**Which strain along [110] under uniaxial stress gives the wanted minimum optical phonon frequency for ZrO2 (P4_2/nmc)**

I looked for the strain along [110] under uniaxial stress at which ZrO2 (P4_2/nmc) has a minimum optical phonon frequency of 125.0 cm⁻¹, within 0.5 cm⁻¹. The runs used PBEsol in VASP 6.6.1. The calculations can only be done at -2.25, -1.5, -0.75 and 0 %, so those are the values to pick from.

At 0 %, the result was 117.5 cm⁻¹. Since the first setting sits at the edge of the range and fell short, only one direction is open. I ran -0.75 % next. The result is 121.5 cm⁻¹. A straight line through the last two runs reaches the target at about -1.41 %. The nearest available setting is -1.5 %. It gave 124.7 cm⁻¹. This lies within the tolerance of the target. The search took three runs.